# On the biaxial strain in the (0001) plane required for a prescribed mean nearest-neighbour distance of InSbTeSe2 (R3m)

This study seeks the biaxial strain in the (0001) plane that brings the mean nearest-neighbour distance of InSbTeSe2 (R3m) to 2.843 Å, within 0.002 Å, by means of PBE+D3(BJ) calculations with the unnamed code. Runs could be performed exclusively at -2, -1, 0, +1 and +2 %, and no intermediate settings were considered.

A first calculation is made at 0 %, giving 2.853 Å.

The current value is too high. As stretching a crystal usually moves its atoms apart, the appropriate next setting is -1 %, for which the calculation returned 2.844 Å.

This value lies within the tolerance, and the search therefore ends after two runs.